The minimum direct gap of crystals that contain fluorine and the choice of a crystal

We now seek, among 13 crystals that contain fluorine, a crystal with a minimum direct gap of 1.656 eV, allowing 0.300 eV. The minimum direct gap is obtained with optB88-vdW in CP2K for one candidate after another. The following table gives, for each candidate, the volume per atom obtained in earlier calculations.

\begin{tabular}{lr}
\hline
candidate & volume per atom (Å³) \\
\hline
NaBF4 (Cmcm) & 12.06 \\
K2NaRhF6 (Fm-3m) & 14.61 \\
SnAsF (P3m1) & 22.55 \\
SF6 (Im-3m) & 13.48 \\
Cs2PtI3F3 (Fmm2) & 32.59 \\
TiZnF6 (R-3) & 12.51 \\
LiF (rock salt) & 8.30 \\
AlAuPt2F12 (P-1) & 13.05 \\
SrF2 (fluorite) & 16.47 \\
Cs2PtCl3F3 (Fmm2) & 25.02 \\
CuBiNF (P3m1) & 17.73 \\
Cs2PtBr3F3 (Fmm2) & 27.77 \\
K2NaInF6 (Fm-3m) & 15.87 \\
\hline
\end{tabular}

The choice is guided by what earlier results show for crystals that contain fluorine: a larger volume per atom usually comes with a smaller minimum direct gap. We begin with K2NaRhF6 and obtain 2.006 eV. Too high. Following the rule of thumb, we choose K2NaInF6, whose volume per atom of 15.87 Å³ is larger, and find 5.352 eV. With K2NaInF6 the value moved the wrong way. The volume per atom guides the search, but it does not decide everything, and we carry on. To bring the value down, we move to a larger volume per atom and take Cs2PtCl3F3, at 25.02 Å³. The calculation gives 1.728 eV. Its result lies within the tolerance of the target, so this is the crystal sought, found after three runs.